**Matching a target minimum direct gap within a set of crystals that contain silicon**

Goal: a minimum direct gap of 5.662 eV, within 0.200 eV. Candidates: 13 crystals that contain silicon. Method: PBEsol in GPAW 26.7.0, one candidate per run. We already know the mean nearest-neighbour distance of every candidate from earlier calculations. Here they are.

```
candidate  structure  mean nearest-neighbour distance (Å)
SiCO4           P321                                 1.48
SiC2            P3m1                                 1.72
Si3Ge7          Imm2                                 2.40
SiGe2           C2/c                                 2.39
Si2SnCO8          C2                                 1.56
ZrSi3O8           C2                                 1.66
Ti2SiSnO8       Imm2                                 1.87
SiO2           P2_13                                 1.62
SiPbS3           R3c                                 2.22
SnSiO4        Pmn2_1                                 1.86
SiS2          P3_121                                 2.15
TiSiO4        I4_1md                                 1.80
Si2SnO6         C222                                 1.66
```

In crystals that contain silicon, mean nearest-neighbour distance and minimum direct gap mostly move in opposite directions: a larger mean nearest-neighbour distance goes with a smaller minimum direct gap. Earlier results show this, and we use it here.

The search begins with Ti2SiSnO8, which gives 1.607 eV.

Below the target. Next candidate: SiCO4, with a smaller mean nearest-neighbour distance of 1.48 Å. Result: 5.857 eV.

So the search ends with this crystal, close enough to 5.662 eV.